Goal: find, among 10 crystals of space group R-3m, a crystal whose density of states near the Fermi level is within 0.007 states/eV per atom of 0.221 states/eV per atom. The density of states near the Fermi level of each candidate is calculated separately with r2SCAN+D3(BJ) in the unnamed code. Earlier calculations already provide the volume per atom for each candidate. These values are:

| candidate | volume per atom (Å³) |
|---|---|
| Nb5CN4 | 10.7 |
| TaNbC2 | 11.1 |
| TiSe2 | 22.5 |
| Ga2TeSe2 | 23.5 |
| Sr2N | 29.2 |
| In2Te3 | 30.8 |
| ZrTe2 | 31.2 |
| CuIr | 12.9 |
| Al2TeSe2 | 23.2 |
| TiV2C2 | 10.4 |

Earlier results show a trend for crystals of space group R-3m. Those whose volume per atom is larger mostly have a lower density of states near the Fermi level, and this guides the selection. For TaNbC2, the first candidate, the density of states near the Fermi level comes out at 0.324 states/eV per atom. Since the value is above the target, the next candidate has a larger volume per atom: TiSe2 at 22.5 Å³, giving 0.220 states/eV per atom. The search therefore ends: this is the crystal sought.